Using r2SCAN+D3(BJ) in the unnamed code, we calculate the substitution energy of one candidate after another from 11 cadmium-doped crystals until one comes within 0.10 eV of 4.23 eV. The following table shows the distance to the site's neighbours of the candidates, as found in earlier calculations.

\begin{tabular}{lrrr}
\hline
candidate & crystal structure & defect & mean distance to neighbours (Å) \\
\hline
In2Ag & I4/mcm & Cd-doped, cell of 24 atoms & 2.9780 \\
Y2O3 & P-3m1 & Cd-doped, cell of 45 atoms & 2.5184 \\
InHgAsSe & R3m & Cd-doped, cell of 28 atoms & 2.6164 \\
Al2GaTe3 & C2/m & Cd-doped, cell of 36 atoms & 2.8032 \\
TiSe2 & CdI2 type & Cd-doped, cell of 27 atoms & 2.7266 \\
Al4CuPt & R-3m & Cd-doped, cell of 24 atoms & 2.6200 \\
InS & Pnnm & Cd-doped, cell of 32 atoms & 2.6469 \\
Al4Se3S & P3m1 & Cd-doped, cell of 32 atoms & 2.6113 \\
SnS2 & P6\_3mc & Cd-doped, cell of 54 atoms & 2.6169 \\
Nb2GaC & P6\_3/mmc & Cd-doped, cell of 32 atoms & 3.0073 \\
LiTaO3 & R3c & Cd-doped, cell of 40 atoms & 2.3398 \\
\hline
\end{tabular}

Within cadmium-doped crystals, earlier calculations suggest that a larger distance to the site's neighbours usually comes with a lower substitution energy. That tendency guides which candidate is tried next.

We start with Cd-doped Al4Se3S. Its substitution energy is 1.51 eV. The result is below the target. We therefore move to a smaller distance to the site's neighbours and take Cd-doped LiTaO3 (2.3398 Å), which gives 4.26 eV. The result fits the target, so this is the crystal in question. In all, two runs were made.